Which of 13 crystals that contain manganese has a mean nearest-neighbour distance of 2.595 Å, within 0.030 Å? To answer this, the mean nearest-neighbour distance is computed for each candidate in turn, with revPBE in SIESTA 5.4.2. Known values of the mean atomic mass for all candidates are given in the table.

```
candidate,mean atomic mass (u)
ScTaNb2Mn2 (Imm2),86.9
Mn4ZnO8 (C2/m),31.8
Sr2MnCoO5 (P4/mmm),41.0
MnZn (CsCl type),60.2
Mn4CdO8 (C2/m),35.4
CaMg4Mn (P-6m2),32.0
MnFeF4 (Cmmm),31.1
MnNi3 (Cu3Au type),57.8
CaMnO3 (Pnma),28.6
TiMn2Mo (Heusler),63.4
MnAs2O6 (P-31m),33.4
MnCd3O4 (P4/mmm),57.0
Mn3AlC (Pm-3m),40.8
```

Among crystals that contain manganese, earlier calculations indicate that those with a higher mean atomic mass generally also have a larger mean nearest-neighbour distance, and the selection was made on this basis.

1. For the first candidate, MnFeF4, the mean nearest-neighbour distance comes out as 2.103 Å.
2. The result lies below the target, so MnCd3O4, whose mean atomic mass is higher at 57.0 u, is calculated next. It yields 2.373 Å.
3. The value falls short of the target. The next candidate therefore has a higher mean atomic mass: TiMn2Mo, at 63.4 u, which gives 2.593 Å.

Its value lies within the tolerance, and it is thus the crystal sought.